The thickness of a film with (110) faces required for a chosen mean nearest-neighbour distance in InNi (CsCl type)

The mean nearest-neighbour distance of InNi (CsCl type) depends on the thickness of a film with (110) faces. We seek the setting that gives 2.6408 Å, within 0.0010 Å, using calculations with PBEsol in VASP. The search is restricted to the settings at which runs can be performed, namely 6.6, 8.8, 11 and 13.2 Å.

The calculation at 13.2 Å, our starting point, gives 2.6499 Å. The first run was made at the extreme setting, and the value obtained is too high. Only settings on one side remain, so 8.8 Å is taken next. It gives 2.6300 Å. Since the target is bracketed by the runs at 8.8 Å and 13.2 Å, the next run is at 11 Å, between the two. It gives 2.6404 Å. The result therefore meets the target within the tolerance. In total, three runs were needed.